### The mean nearest-neighbour distance of CsCdF3 (cubic perovskite) as a function of biaxial strain in the (001) plane: work so far

Using r2SCAN in GPAW, we search for the biaxial strain in the (001) plane that brings the mean nearest-neighbour distance of CsCdF3 (cubic perovskite) to 2.3920 Å, accepting any result within 0.0020 Å. The calculations can be done at -2, -1, 0, +1 and +2 % and at no other settings.

A first run at 0 % yields 2.4235 Å. Our current value was too high. Physics helps here: stretching a crystal usually moves its atoms apart. That fixes the side of the next setting, −2 %, and the run there gave 2.3907 Å. That meets the target of 2.3920 Å within the tolerance, which ends the search after two runs. For exactly 2.3920 Å, interpolation between the runs gives a setting of about −1.92 %.